Task: find which of 10 crystals of space group P3m1 has a band gap of 1.33 eV, within 0.20 eV. Band gap is calculated one candidate at a time with PBE0 in VASP. All structures had been relaxed with LDA before these calculations.

Known mean atomic mass for all candidates is listed below.

\begin{tabular}{lr}
\hline
candidate & mean atomic mass (u) \\
\hline
Zn3TeS2 & 65 \\
YAlO3 & 33 \\
Si2Sn & 58 \\
GaAl3N4 & 26 \\
GaInP2 & 62 \\
GaInN2 & 53 \\
Si2Ge & 43 \\
GaInAs2 & 84 \\
Cd3TeS2 & 88 \\
ZnHgS2 & 83 \\
\hline
\end{tabular}

The choice is guided by earlier results for crystals of space group P3m1: where the mean atomic mass is higher, the band gap is mostly smaller. The search starts with YAlO3: band gap is 5.51 eV. To bring the value down, Cd3TeS2 (mean atomic mass 88 u, so higher) is tried: 1.50 eV. That meets the target within the tolerance. This crystal is the one sought, and the search ends here.